### Screening crystals that contain aluminium by minimum direct gap

Our target is a minimum direct gap of 0.842 eV, within 0.100 eV, among 10 crystals that contain aluminium. The minimum direct gap is calculated one crystal at a time with PBEsol in VASP 6.6.1. Earlier calculations give us the mean nearest-neighbour distance of every candidate, listed below.

| candidate | structure | mean nearest-neighbour distance (Å) |
|---|---|---|
| ScAlGa2N4 | P-4m2 | 1.955 |
| LaLuAl2O6 | P2_1/c | 1.863 |
| Al5Sb3As2 | I-4m2 | 2.562 |
| AlInS2 | C2/c | 2.432 |
| Al2Se2S | Cm | 2.332 |
| Sc2AlN3 | I-4m2 | 2.012 |
| LiAlS2 | Pmmm | 2.367 |
| Sc2AlN3 | Cmc2_1 | 1.964 |
| ScAl2Ga3N6 | P-4m2 | 1.939 |
| Sc3AlO6 | R3 | 1.972 |

Earlier results give a guide for crystals that contain aluminium: when the mean nearest-neighbour distance is larger, the minimum direct gap is mostly smaller.

1. First up is LaLuAl2O6, with a minimum direct gap of 3.285 eV.
2. Above the target, so we choose Al2Se2S, whose mean nearest-neighbour distance of 2.332 Å is larger, and obtain 1.214 eV.
3. A straight line through the last two results puts the target at a mean nearest-neighbour distance of about 2.416 Å. Of those left, AlInS2 comes nearest (2.432 Å), and it gives 0.798 eV.

That matches 0.842 eV within the tolerance, so this crystal is our answer.